Task: find the thickness of a film with (110) faces at which the band gap of HfSiO4 (I4_1/amd) reaches 4.390 eV, within 0.030 eV. Each run calculates the band gap with PBE in GPAW 26.7.0. Only the settings 4.7, 7, 9.4 and 11.7 Å are available for runs.

At 11.7 Å, the first calculation gives 4.497 eV.
Result of the first run, at the edge of the range: too high. The search therefore moves to the only side left and runs 9.4 Å, obtaining 4.404 eV.
The result lies within the tolerance of the target, and the search stops after two runs.